The target was a mean nearest-neighbour distance of 2.946 Å, within 0.040 Å, among 11 crystals that contain scandium. Each candidate was calculated separately with AM05 in SIESTA.

The table below gave the known mean atomic mass of each candidate.

```
candidate	structure	mean atomic mass (u)
Sc2AlGaN4	I-4	30
NaSc2AgTe4	P4/mmm	91
ScP2S4I	P4/mmm	45
Sc3InN	Pm-3m	53
YScAl2O6	R3	28
ScAlN2	P4/mmm	25
ScPt	CsCl type	120
Sc2Al	P6_3/mmc	39
Sc2GaInSe6	P-3m1	75
ScGaIn4N6	P3	55
Sc2Pb	P6_3/mmc	99
```

Among crystals that contain scandium, a higher mean atomic mass had mostly gone with a larger mean nearest-neighbour distance in earlier results, and the candidates were chosen accordingly.

ScAlN2 was calculated first and gave 2.149 Å.

This was too low, so a crystal with a higher mean atomic mass came next: NaSc2AgTe4, with 91 u. It gave 2.947 Å.

This crystal met the tolerance, and the search stopped after two runs.